### Isotropic strain and the volume per atom of HgTe (zinc blende)

This search looked for the isotropic strain that brought the volume per atom of HgTe (zinc blende) to 32.94 Å³, within 0.20 Å³, using r2SCAN calculations in the unnamed plane-wave code. Only -3, -2.5, -2, -1.5, -1, -0.5 and 0 % were available as settings for the runs.

The first run, at −0.5 %, gave 34.96 Å³. At this point the result was too high. It is known that a stretched lattice has more volume per atom, so the search moved to −1 %. This gave 34.44 Å³. From the last two runs, a linear estimate placed the target near −2.44 %. The closest setting that could be used was −2.5 %, where the value was 32.90 Å³. This met the target within the tolerance. In all, three runs were made.